Finding the pressure at which AlInCdO4 (R3m) attains a chosen lattice parameter a

This section concerns the pressure needed for the lattice parameter a of AlInCdO4 (R3m) to reach 3.30 Å, within a tolerance of 0.01 Å. I ran PBE calculations in CP2K at successive settings. Calculations can be carried out only at the following settings: 0, 5, 10 and 15 GPa.

I started the search at 0 GPa, which gave 3.37 Å. Given that pressure usually shortens the lattice parameters, and that the value so far was too high, the appropriate next setting was 5 GPa. At this setting I found 3.33 Å. From a linear estimate through the last two points, the target should lie at roughly 8.8 GPa. I chose 10 GPa as the nearest available setting, which gave 3.29 Å. With this value inside the tolerance, I stopped the search after three runs in total.